### Target entropy at 298 K of FeSi (P2_13): determination of the required pressure

Sought is the pressure at which FeSi (P2_13) has an entropy at 298 K of 17.70 J/(K·mol of atoms), within 0.09 J/(K·mol of atoms). Calculations with PBEsol in VASP 6.6.1 are used. Calculations can be carried out only at 0, 4, 8, 12 and 16 GPa.

The calculation at 0 GPa yields 18.38 J/(K·mol of atoms). A result above the target was obtained at the very first setting, which lay at one end of the range. Only one direction was therefore left open, and 4 GPa was run next, giving 17.87 J/(K·mol of atoms). The direction was right, but the change was too small. At 8 GPa, further on, 17.41 J/(K·mol of atoms) is obtained. The target of 17.70 J/(K·mol of atoms) is bracketed by the adjacent settings 4 GPa and 8 GPa, neither of which is close enough. The best available result is therefore 17.87 J/(K·mol of atoms), from 4 GPa. A straight line between the two results reaches 17.70 J/(K·mol of atoms) at approximately 5.5 GPa.